### Tuning the band gap of MoSeS (P-6m2) through the biaxial strain in the (0001) plane

For MoSeS (P-6m2), we search for the biaxial strain in the (0001) plane that gives a band gap of 1.39 eV, within 0.02 eV, using B3LYP as implemented in PySCF. A relaxation with PBE+D3(BJ) provides the crystal structures used here. We compute this quantity only at -0.75, 0, +0.75 and +1.5 %.

We start at 0 % and obtain 1.56 eV. This lies above the target, and one point cannot show how the value changes, so a second run follows at +1.5 %. It gives 1.24 eV. Drawing a straight line through the two latest results places the target at about +0.80 %. At the nearest setting, +0.75 %, we find 1.40 eV. The value at +0.75 %, 1.40 eV, satisfies the target, so we stop after three runs.